Finding the biaxial strain in the (0001) plane at which InAlN2 (P3m1) reaches a target band gap

Using LDA in CP2K 2026.2, we search for the biaxial strain in the (0001) plane at which the band gap of InAlN2 (P3m1) equals 1.000 eV within 0.010 eV. The available runs cover -2, -1, 0, +1 and +2 %, and no other settings.

The first run, at −2 %, gives 0.979 eV.
Our first run sat at the end of the range of settings, and its value came out too low. Only settings on one side remain, so we try −1 % next, which gives 1.036 eV.
No setting reaches the target. The neighbouring settings −2 % and −1 % give results on either side of 1.000 eV, but neither is within the tolerance. The closest is −2 %, with 0.979 eV. A straight line between the two results reaches 1.000 eV at about −1.6 %.